Searching crystals that contain lanthanum for a target formation energy

We sought, among 8 crystals that contain lanthanum, one with a formation energy of −2.8022 eV/atom, within 0.1000 eV/atom. The formation energy was calculated for one candidate at a time, using PBEsol in VASP 6.6.1.

Each candidate's mean atomic mass, known in advance, appears in the table below.

\begin{tabular}{lr}
\hline
candidate & mean atomic mass (u) \\
\hline
LaNbO4 (P-4m2) & 49.30 \\
La4PtO8 (Cmmm) & 67.59 \\
LaSbTe (P4/nmm) & 129.42 \\
La2HC (R-3m) & 72.71 \\
NaLaZrHfO6 (Cm) & 52.76 \\
LaWAs3 (R-3c) & 109.50 \\
LaAu2 (Imma) & 177.62 \\
LaYSi2O7 (C2/m) & 36.00 \\
\hline
\end{tabular}

For crystals that contain lanthanum, earlier results indicate that the formation energy is mostly higher where the mean atomic mass is higher. This served as a guide in the search.

We began with LaNbO4, whose formation energy comes out as −2.9364 eV/atom.

The result falls short of the target. Moving to a higher mean atomic mass, we calculated NaLaZrHfO6 (52.76 u) and obtained −3.3274 eV/atom.

This step, to NaLaZrHfO6, went against the rule of thumb, indicating that the mean atomic mass alone does not decide. The search was continued. Being too low, the value calls for a higher mean atomic mass. For La2HC, with 72.71 u, the result is −0.3283 eV/atom.

Assuming a linear relation between the last two points, the target corresponds to a mean atomic mass of roughly 56.25 u. Among the candidates left, La4PtO8 is closest at 67.59 u, and it yields −2.7888 eV/atom.

The search among crystals stopped here, with the sought crystal identified after four runs.